A crystal with a chosen Fermi velocity among crystals of space group P3m1

There are 14 crystals of space group P3m1 to choose from. We want one with a Fermi velocity of 2.6 ×10⁵ m/s, give or take 0.2 ×10⁵ m/s. We calculate one candidate at a time with MS2 in VASP 6.6.1. The crystal structures were relaxed with PBEsol before these calculations.

Below is the known mean atomic mass for each candidate.

```
candidate  mean atomic mass (u)
InAuSb2                     139
Mn2NCl                       40
InCuAu2                     143
ZnHgSeO                      90
RhIr2Mo                     146
TaNbCN                       75
Cu2NCl                       44
AlAuO2                       64
InBSb2                       92
Ni2RhMo                      79
Ni2NCl                       42
MnWSeS                       87
CoHgSeO                      89
Co2NCl                       42
```

For crystals of space group P3m1, earlier results show that the mean atomic mass and the Fermi velocity mostly rise together. So a higher mean atomic mass points to a higher Fermi velocity. I chose candidates with this in mind.

1. We start with InBSb2. The result is 5.2 ×10⁵ m/s.
2. This is too high. So we pick a crystal with a lower mean atomic mass: Ni2NCl, with 42 u. It gives 2.7 ×10⁵ m/s.

This is within the tolerance. So this crystal is the one, found after two runs.